Target: a transverse speed of sound of 2.003 km/s for ThCoSn (P-62m), within 0.020 km/s. Setting varied: share of Sn replaced by Pb. Method: PET-OMat-S in UPET 0.3.1. For this question, the choice is limited to 0, 33.3, 66.7 and 100 %, since those are the only settings at which runs are possible.

At 66.7 %, the result is 1.879 km/s. That is too low, and a single run does not tell us which way to move. A second run at 0 % gives 2.128 km/s. A straight line through the last two runs reaches the target at about 33 %. The nearest available setting is 33.3 %, which gives 2.009 km/s. That result is close enough to the target, and the search ends.